## Memo: strain along [110] under uniaxial stress needed to reach a target minimum direct gap for ZrTiPb2O6 (P4mm)

The task is to locate the strain along [110] under uniaxial stress at which ZrTiPb2O6 (P4mm) reaches a minimum direct gap of 2.77 eV, with a tolerance of 0.02 eV. Calculations were done with PBE in VASP. Only the following settings can be checked: -3, -2, -1 and 0 %.

Run 1 was made at 0 % and gave 2.44 eV. Too low at the extreme setting means every candidate left lies on one side of it. The next run uses -2 % and returns 2.73 eV.

Not far enough yet. At -3 %, one step further, the result is 2.85 eV. For the neighbouring settings -3 % and -2 %, the results sit on either side of 2.77 eV, but neither lies within tolerance. The search closes here without a match. Nearest is -2 % at 2.73 eV, and linear interpolation suggests about -2.3 %.